The question here is which of 10 crystals that contain hafnium has a minimum direct gap of 3.8 eV, within 0.1 eV. We calculate the minimum direct gap for one candidate at a time, using r2SCAN in the unnamed code.

The table below gives the formation energy for each candidate, taken from earlier calculations.

| candidate | formation energy (eV/atom) |
|---|---|
| Ba3ZrHf2O9 (P4/mmm) | -3.6357 |
| Hf2SN2 (P6_3/mmc) | -2.0036 |
| BaCaHf2O6 (I4mm) | -3.5778 |
| HfAlCN (P3m1) | -0.4909 |
| BaHf2SnO6 (P4/mmm) | -3.0909 |
| Hf2SiGeO8 (I-4m2) | -3.1232 |
| HfTi2Pb3O9 (P4/mmm) | -2.5743 |
| HfTiO4 (P2_1/c) | -3.5195 |
| SrHf2PbO6 (Amm2) | -3.1860 |
| Zr3HfO8 (Pm-3m) | -3.6981 |

In crystals that contain hafnium, as earlier results show, the minimum direct gap mostly decreases as the formation energy becomes higher. This served as our guide in the search. The search begins with HfAlCN. Its minimum direct gap is 0.4 eV. To bring the value up, we take HfTi2Pb3O9, which has a lower formation energy (-2.5743 eV/atom). This gives 2.0 eV. Since the value is too low, the next choice is Zr3HfO8, with a lower formation energy of -3.6981 eV/atom. Its result is 3.9 eV. This crystal is the one the search was after. Finding it took three runs in total.